## Screening crystals that contain phosphorus for a crystal with a given longitudinal speed of sound

Using PBEsol in VASP, we calculate the longitudinal speed of sound of 11 crystals that contain phosphorus one by one until a value of 7.45 km/s, within 0.10 km/s, turns up.

For each candidate, the mean atomic mass is known in advance:

| candidate | mean atomic mass (u) |
|---|---|
| TiMoP2 (Imm2) | 51 |
| Al2In2SbAs2P (Amm2) | 73 |
| LiMgP (half-Heusler) | 21 |
| In3SbAsP (Pm) | 95 |
| YPO4 (I4_1/amd) | 31 |
| Ba3SrLi4P4 (C2/m) | 54 |
| In4AsP3 (R3m) | 78 |
| Zr2PC (P4/mmm) | 56 |
| Al3GaAs3P (R3m) | 51 |
| Al2AsP (P-4m2) | 40 |
| Ca3PN (Pm-3m) | 33 |

Among crystals that contain phosphorus, a higher mean atomic mass has mostly gone with a lower longitudinal speed of sound in earlier results, and this guides which candidate we try.

We start with Al3GaAs3P. Its longitudinal speed of sound comes out as 5.88 km/s. The result is below the target, which points to a crystal with a lower mean atomic mass. For LiMgP, with a mean atomic mass of 21 u, the value obtained is 7.66 km/s. From the last two results, a linear estimate places the target at a mean atomic mass of about 25 u. Among the candidates left, YPO4 with 31 u is nearest. It gives 7.35 km/s. This crystal meets the target, and the search ends after three runs.